## Biaxial strain in the (110) plane as a route to a target strain normal to the plane in AlRu (CsCl type)

The biaxial strain in the (110) plane is varied until the strain normal to the plane of AlRu (CsCl type) comes to -0.995 %, within 0.100 %. The runs use PET-MAD-S 1.6 in UPET. Only -1.5, -0.75, +0.75 and +1.5 % are possible as settings for the runs.

The search starts at -1.5 %. The result is 1.044 %. So far the result is too high. It is known that a crystal that is stretched in a plane usually gets thinner across it. This points to -0.75 % as the next setting, which gives 0.524 %. A straight line through the last two points crosses the target at about +1.44 %. Of the available settings, +1.5 % is nearest. It gives -1.028 %. This is within the tolerance. The search is complete.

The following table gives each run in sequence, from first to last.

| strain (%) | normal strain (%) |
|---|---|
| -1.5 | 1.044 |
| -0.75 | 0.524 |
| 1.5 | -1.028 |